## Matching a wanted mean nearest-neighbour distance within a set of crystals of three elements

In this section, 15 crystals of three elements were searched for one with a mean nearest-neighbour distance of 2.198 Å to within 0.030 Å. The runs were made one after another with PET-OMat-S+D3(BJ) in UPET 0.3.1.

For every candidate, the mean atomic mass had been known beforehand. The values are given below.

```
candidate         structure  mean atomic mass (u)
TaAlO4                P-4m2                  45.3
Ta3VSe10               Amm2                  98.8
Cd4HgS5                 R3m                  81.1
Mg5ZnO6                C2/m                  23.6
Cs3AuGe4               Pmmn                 110.8
InBi3S6                 R3m                  93.4
W3TeS5                   Cm                  93.3
Hg2SeS               Pmn2_1                 128.1
KNbO3      cubic perovskite                  36.0
ScInN2               P4/mmm                  46.9
MgSc2Se4               R-3m                  61.4
YSc4N5                 C2/m                  33.9
ScAuSn         half-Heusler                 120.2
PbTiO3     cubic perovskite                  60.6
Na2ZnSe2               Ibam                  53.9
```

Among crystals of three elements, a higher mean atomic mass had mostly gone with a larger mean nearest-neighbour distance in earlier results. The choice of candidates followed this trend. The first candidate was Cs3AuGe4, whose mean nearest-neighbour distance came out at 2.963 Å. Too high a value led to Mg5ZnO6, whose mean atomic mass of 23.6 u was lower. The calculation gave 2.102 Å. A linear estimate from the last two results placed the target near a mean atomic mass of 33.3 u. The closest remaining candidate was YSc4N5, with 33.9 u, which gave 2.224 Å. This crystal was therefore the one sought, and the search ended after three runs.